Runs with PBEsol in VASP were used to locate the biaxial strain in the (11-20) plane at which the minimum direct gap of MgZnO2 (R-3m) equals 2.66 eV to within 0.02 eV. We can run the calculations at -1.5, -0.75, 0, +0.75 and +1.5 % and at no other setting.

The first run, at 0 %, gives 2.88 eV. Too high, and one result says nothing about the direction. The next run, at +0.75 %, gives 2.77 eV.

From the last two runs, a linear estimate lands at about +1.50 %. At +1.5 %, the closest setting available, the result is 2.66 eV. That meets the target within the tolerance, and the search ends there.